A wanted minimum direct gap for SiC (zinc blende) by adjusting the strain along [110] under uniaxial stress

Sought: the strain along [110] under uniaxial stress that brings the minimum direct gap of SiC (zinc blende) to 5.69 eV, within 0.01 eV. Each run uses HSE06@PBE in GPAW. Geometries come from a prior relaxation with PBEsol. Only the settings 0, +0.8, +1.6 and +2.4 % are available for calculation, and no values in between can be run.

Starting at +1.6 %, the result is 5.62 eV. Too low, but the direction is not yet clear from a single run. A second run at +0.8 % gives 5.69 eV. This is within the tolerance. The search is complete after two runs.